# Finding the share of Cu replaced by Ag that gives ScHfCu2 (P4/mmm) the wanted lattice parameter a

We're searching for the share of Cu replaced by Ag that gives ScHfCu2 (P4/mmm) a lattice parameter a of 3.29 Å, plus or minus 0.01 Å, by running PBEsol in the unnamed code at several settings. We can only run the calculation at a fixed set of settings, namely 0, 25, 75 and 100 %.

So first we try 75 %. That gives 3.25 Å. The result is too low. To find out which direction helps, we make a second run at 0 %, which comes out at 3.20 Å. Wrong direction. So we switch to the other side and try 100 %, which gives 3.29 Å. So the result falls within the tolerance, and the search is finished after three runs.

The runs from the steps above are collected in the table below, in order.

| share replaced (%) | a (Å) |
|---|---|
| 75 | 3.25 |
| 0 | 3.20 |
| 100 | 3.29 |